# Finding a crystal with a target electron affinity among films that contain aluminium

The task is to find which of 10 films that contain aluminium reaches an electron affinity of 3.61 eV ±0.04 eV. Candidates are run one by one with PBE in SIESTA. Relaxation was done separately, with r2SCAN. Here are the candidates with their band gap, taken from earlier calculations:

```
candidate          crystal structure    film  band gap (eV)
Al4GaSb4As(010)                   Cm   8.7 Å          0.881
AlBN2(010)                        Cm   4.0 Å          1.046
AlIn2SbAs2(010)                 Imm2   8.6 Å          0.815
LaScAl2O6(100)                  Imm2   8.0 Å          3.059
AlGaIn4As6(010)                   Cm  18.9 Å          0.631
AlAs(110)                zinc blende  18.1 Å          1.012
AlGa2Sb2As(11-20)               P3m1   8.5 Å          0.881
AlInP2(11-20)                    R3m   4.0 Å          2.154
AlGaO3(010)                       Cc   8.4 Å          3.140
ScAlO3(11-20)                    R3c   5.1 Å          3.573
```

Earlier results for films that contain aluminium show that a larger band gap mostly goes with a smaller electron affinity, which guides the choice here.

ScAlO3(11-20) goes first and gives an electron affinity of 2.71 eV. As the value fell short of the target, AlBN2(010), whose band gap is smaller at 1.046 eV, was calculated next and gave 3.70 eV. Since the value is too high, the next candidate is AlInP2(11-20), whose band gap is larger (2.154 eV). Result: 3.50 eV. Result: nothing found. To reach 3.61 eV, the crystal would need a band gap in the range 1.046 eV to 2.154 eV, judging by the runs so far and the search rule. None of the candidates not yet tried lies there. The closest was AlBN2(010), with 3.70 eV.